For NbSn3S8 (single layer), a work function of 5.917 eV is wanted, with a tolerance of 0.006 eV. The biaxial strain in its plane is changed from run to run, and the work function is calculated each time with PBE in VASP. Calculations can be run only at the following settings: -1, -0.5, 0, +0.5 and +1 %.

The search is started at 0 %, where 5.888 eV is obtained.
Here the result lies too low. To find out which way to go, a second run is needed, and it is made at +0.5 %. A value of 5.917 eV is obtained.
The result is close enough to the target, 5.917 eV, and no further runs are needed. In total, two runs were made.